We looked for the biaxial strain in its plane at which the film height of HfSnTe2Se2 (single layer) comes to 3.68 Å, give or take 0.01 Å. All runs were done with PBE in VASP 6.6.1. The available runs cover 0, +1.2, +2.4 and +4.8 %, and nothing in between or beyond.

The first run, at 0 %, gives 3.71 Å.
An extreme setting was tried first. The value there is too high. Only one direction is left open. Setting +1.2 % is run next. It yields 3.68 Å.
It is within the tolerance, so the search is done after two runs.